The target for Mg2Ge (antifluorite) is an ionisation energy of 3.40 eV, within 0.01 eV. The setting to find is the thickness of a film with (111) faces, and PBE calculations in VASP 6.6.1 are used for it. Only a fixed set of settings can be run here: 3.7, 7.4, 11.1 and 14.8 Å.

The search begins at 3.7 Å, with a result of 3.53 eV. Too high on the first run, at the edge of the range. Only one direction is left to search. With 11.1 Å, the result is 3.31 eV. The target is crossed somewhere between 3.7 Å and 11.1 Å, so we try 7.4 Å. The result is 3.40 eV. Good enough. The search is finished.